For InCuAsCl (I2_12_12_1), a volume per atom of 23.760 Å³ is wanted, with a tolerance of 0.020 Å³. The biaxial strain in the (100) plane is changed from run to run, and the volume per atom is calculated each time with LDA in CP2K 2026.2. Runs are restricted to a fixed set of settings, namely -1, 0, +1 and +2 %.

At 0 %, the first run gives 23.431 Å³.

The result obtained so far is too low. This can be corrected by using the fact that stretching a crystal usually gives it more volume. On that basis +2 % is chosen, giving 23.749 Å³. This is within the tolerance, so the search is complete.